# Picking from oxygen vacancies by defect formation energy

Here the task is to find, among 11 oxygen vacancies, a crystal whose defect formation energy is 6.21 eV, with a tolerance of 0.10 eV. Each candidate is calculated separately with PBE, running VASP. I start from the maximum shift of a host atom of the candidates, which is known from earlier calculations:

```
candidate	crystal structure	defect	max. shift of a host atom (Å)
LaCuTeO	P4/nmm	O vacancy, cell of 31 atoms	0.1
MgBeO2	P3m1	O vacancy (next to 3 Be and 1 Mg), cell of 35 atoms	0.3
InCu7O4	P2/m	O vacancy (3-fold site), cell of 23 atoms	0.4
GeSn3O8	Immm	O vacancy (site 1 of 3), cell of 23 atoms	0.6
HfGeO4	I4_1/a	O vacancy, cell of 23 atoms	0.3
Zr2HfTiO8	P-42m	O vacancy (4-fold site), cell of 23 atoms	0.1
Ti2VGeO8	Cmm2	O vacancy (site 3 of 4), cell of 23 atoms	0.4
AlFeBi2O6	R3	O vacancy (3-fold site), cell of 29 atoms	0.7
ScAlO3	C2/m	O vacancy (4-fold site), cell of 29 atoms	0.1
Y2TaNbO8	P2	O vacancy (site 3 of 4), cell of 23 atoms	0.2
AlGaIn2O6	P-6m2	O vacancy (next to 1 Al), cell of 29 atoms	0.2
```

For oxygen vacancies, I know from earlier results that the defect formation energy mostly falls as the maximum shift of a host atom rises. Where I need a lower defect formation energy, I pick a candidate whose maximum shift of a host atom is larger.

1. I start with the O vacancy in AlGaIn2O6, whose defect formation energy comes out at 4.44 eV.
2. That is too low, so I turn to a crystal with a smaller maximum shift of a host atom: the O vacancy in LaCuTeO, at 0.1 Å. It gives 6.24 eV.

The result for the O vacancy in LaCuTeO is 6.24 eV, which meets the target of 6.21 eV after two runs.